At which pressure does LiRh2As (Heusler) have a maximum zone-centre phonon frequency without LO shift of 446.50 cm⁻¹? A deviation of up to 2.00 cm⁻¹ is accepted. The search uses PET-OMat-S calculations run in UPET. Only the settings 0, 3, 6 and 12 GPa are available for runs.

The first run is made at 0 GPa. It gives 424.53 cm⁻¹. The first run used a setting at one end of the range. Its result was too low. Only settings on one side now remain. The next run uses 6 GPa. It gives 447.39 cm⁻¹.

The tolerance is met. The search concludes with two runs in total. Interpolation between the runs places the exact value of 446.50 cm⁻¹ at about 5.77 GPa.